## A crystal with the wanted effective hole mass among crystals that contain zinc

Which of these 9 crystals that contain zinc has an effective hole mass of 0.73 mₑ, within 0.05 mₑ? I calculated the effective hole mass one candidate at a time with PW91 in GPAW. All structures come from an earlier relaxation with PBE. Earlier calculations give the minimum direct gap of every candidate, listed below.

```
candidate    structure  minimum direct gap (eV)
Mg2Zn2SeS3        Amm2                     2.07
Zn2CdHgTe4          Cm                     0.32
MgZn2Hg3S6        P3m1                     0.31
Mg2Zn3Hg3S8       P3m1                     0.37
Zn5Hg3S8          P3m1                     0.50
ZnCO3             R-3c                     4.49
ZnAl2P2I2           C2                     1.59
ZnPdPb2O6           R3                     0.43
Zn3HgS4           P3m1                     0.78
```

Past results on crystals that contain zinc point one way. A larger minimum direct gap usually comes with a larger effective hole mass, and that helps decide what to try.

Zn3HgS4 goes first and comes out at 0.40 mₑ. The result is below the target, so the next candidate should have a larger minimum direct gap. ZnAl2P2I2 has 1.59 eV and comes out at 0.75 mₑ. This result fits, so this crystal is the answer and the search ends.